### Which of the crystals of space group P-4m2 that contain sulfur comes closest to the wanted minimum direct gap

We want to find, among 13 crystals of space group P-4m2 that contain sulfur, one whose minimum direct gap is 4.2 eV to within 0.1 eV. Each candidate is calculated in turn with HSE06 in VASP. Structure relaxation was done separately with PBEsol before the calculations shown here. For guidance, the table below gives the known mean atomic mass of each candidate.

| candidate | mean atomic mass (u) |
|---|---|
| Mg2SeS | 39.9 |
| CdHgS2 | 94.3 |
| Cd2SeS | 84.0 |
| ZrHfS4 | 66.3 |
| HfTiS4 | 59.1 |
| CdZnS2 | 60.5 |
| HgPbS2 | 118.0 |
| ZnBeS2 | 34.6 |
| Zn2SeS | 60.4 |
| Pb2SeS | 131.4 |
| Zn2TeS | 72.6 |
| Mg2TeS | 52.1 |
| MgHgS2 | 72.3 |

Since earlier results for crystals of space group P-4m2 that contain sulfur show that those with a higher mean atomic mass mostly have a smaller minimum direct gap, we let the mean atomic mass guide which candidate comes next. The first candidate is ZrHfS4, and its minimum direct gap comes out as 1.7 eV. Below target. A candidate with a lower mean atomic mass is taken: ZnBeS2, mean atomic mass = 34.6 u, giving 4.2 eV. With this result the search is complete, as this crystal is the one we set out to find.